The question considered is which strain along [11-20] under uniaxial stress brings the minimum optical phonon frequency of TaB2 (P6/mmm) to 411.7 cm⁻¹, with a tolerance of 2.0 cm⁻¹. It is answered by PBEsol calculations in VASP. The search is restricted to the computed settings, namely 0, +1.2, +2.4 and +3.6 %.

The first run, at +1.2 %, gives 395.8 cm⁻¹. The value is lower than required. A second run, at 0 %, is needed to see which way it changes, and it gives 411.4 cm⁻¹. As the result falls within the tolerance, the search is complete.